## Determination of the biaxial strain in the (10-10) plane at which ScInO3 (P6_3/mmc) attains a prescribed mean nearest-neighbour distance

The task is to find the biaxial strain in the (10-10) plane at which the mean nearest-neighbour distance of ScInO3 (P6_3/mmc) reaches 2.0793 Å, within 0.0020 Å. This is answered by calculations with CHGNet 0.3.0 in the chgnet package. Only the settings -3, -1.5, 0, +1.5 and +3 % are available for the runs.

The first run, at 0 %, gives 2.1084 Å. The result so far is too high, and since stretching a crystal usually moves its atoms apart, the setting -3 % is the appropriate next step. It gives 2.0794 Å. The target is thus met within the tolerance, and the search concludes after two runs.